Which of the crystals that contain fluorine has the wanted density of states near the Fermi level

Target: density of states near the Fermi level equal to 0.650 states/eV per atom within 0.050 states/eV per atom, among 8 crystals that contain fluorine. Method rev-vdW-DF2, code VASP 6.6.1, one candidate per run. The input structures are PBEsol-relaxed. Candidates with their known mean atomic mass:

| candidate | mean atomic mass (u) |
|---|---|
| Cs2AgPdF6 (Fm-3m) | 59.41 |
| AgF (rock salt) | 63.43 |
| TiCdH3F3 (Pmmm) | 27.54 |
| Cs2TlWF6 (Fm-3m) | 76.80 |
| Rb2TlWF6 (Fm-3m) | 67.31 |
| Rb2AgPdF6 (Fm-3m) | 49.92 |
| Na2AgPdF6 (Fm-3m) | 37.43 |
| K2AgPdF6 (Fm-3m) | 40.65 |

For crystals that contain fluorine, previous results show a trend: higher mean atomic mass, mostly higher density of states near the Fermi level. The choice of candidates follows it. The first run, for Rb2AgPdF6, gives 0.381 states/eV per atom. Too low, so next a crystal with a higher mean atomic mass: Cs2AgPdF6 (59.41 u), which gives 0.394 states/eV per atom. Below target, so the next candidate has a higher mean atomic mass: AgF at 63.43 u. It gives 0.627 states/eV per atom. This crystal meets the target within the tolerance. Total: three runs.